We search 11 crystals with the half-Heusler structure for a transverse speed of sound of 7.147 km/s, within 0.080 km/s, calculating one candidate at a time with PET-OMat-S+D3(BJ) in UPET 0.3.1. The table below collects the mean nearest-neighbour distance of each candidate, as earlier calculations give it.

```
candidate  mean nearest-neighbour distance (Å)
NbRuP                                    2.512
VRuSb                                    2.588
NbRuSb                                   2.656
LuNiP                                    2.501
LiAlC                                    2.102
NbRuBi                                   2.711
HfNiSi                                   2.475
TaRuSb                                   2.655
LuNiSb                                   2.676
LiZnN                                    2.101
NbRuAs                                   2.562
```

Here the mean nearest-neighbour distance helps us. For crystals with the half-Heusler structure, earlier results show that a larger mean nearest-neighbour distance mostly means a lower transverse speed of sound, so we pick candidates accordingly.

The first candidate is LuNiP, which gives 2.852 km/s. That is too low, so we pick a crystal with a smaller mean nearest-neighbour distance: LiAlC, at 2.102 Å, which gives 7.115 km/s. This crystal meets 7.147 km/s, and we need to look no further.